Matching a required elastic constant C13 among crystals that contain carbon

Goal: an elastic constant C13 of 170.6 GPa, within 6.0 GPa, among 12 crystals that contain carbon. Candidates are run singly with PET-OMAD-S in UPET. The candidates and their volumes per atom, from earlier calculations:

```
candidate  structure  volume per atom (Å³)
TaNb4C5         R-3m                 11.01
Zr2Ti2C3N       R-3m                 11.13
In2CS           P3m1                 20.64
Ca2LaPC         P4mm                 24.50
Ti4VC5          R-3m                  9.64
ZrSiGeC         P3m1                 18.13
Rb2PdC2        P-3m1                 25.77
TiTaC2        P4/mmm                 10.44
Zr3CN            R3m                 14.74
NbVBC            R3m                 10.35
TaV2WCN3        P3m1                  9.53
TaWPC           P3m1                 15.77
```

Among crystals that contain carbon, a larger volume per atom has mostly gone with a lower elastic constant C13 in earlier results. The search uses this to choose candidates. Starting with Ca2LaPC, the calculated elastic constant C13 is 37.1 GPa. The value is too low. Zr3CN, whose volume per atom is smaller at 14.74 Å³, gives 86.2 GPa. The result is below target. Next is Ti4VC5, with a smaller volume per atom of 9.64 Å³, giving 172.9 GPa. The target is met by Ti4VC5: 172.9 GPa.